# Finding a crystal with a wanted density among crystals that contain tungsten

There are 15 crystals that contain tungsten to choose from, and the one wanted has a density of 9.54 g/cm³, to within 0.40 g/cm³. Its density is found by calculations with PBEsol in the unnamed plane-wave code, done for one candidate after another. For every candidate, the mean atomic mass is already available, as shown below.

```
candidate	structure	mean atomic mass (u)
Zr2WMoO10	Cm	44
WMo	C2/m	140
Ti3WSi2Ge2	Pm	66
W2Se3O3	Cmm2	82
VWB4	Pmmm	46
TiW	Fd-3m	116
PtIrW2	Pmm2	189
Hf2NbWO8	Cm	63
Al6WMo	P4/mmm	55
TiW2	I4/mmm	139
Nb3WO8	C2/m	49
TiAlWC	P-6m2	68
ZrWSi	P3m1	101
TiWN2	P-6m2	65
WSiO4	I4_1md	46
```

Earlier results for crystals that contain tungsten show that those with a higher mean atomic mass mostly also have a higher density. This was used to guide the choice of candidates.

The first candidate is W2Se3O3, and its density comes out as 5.15 g/cm³. The value is too low. The next choice is therefore TiW, which has a higher mean atomic mass of 116 u, and its result is 12.27 g/cm³. A linear estimate points to a mean atomic mass of about 103 u. Among the remaining crystals, ZrWSi is closest (101 u). For it, 9.47 g/cm³ is found. This result is close enough to the target of 9.54 g/cm³, so the search ends with this crystal after three runs.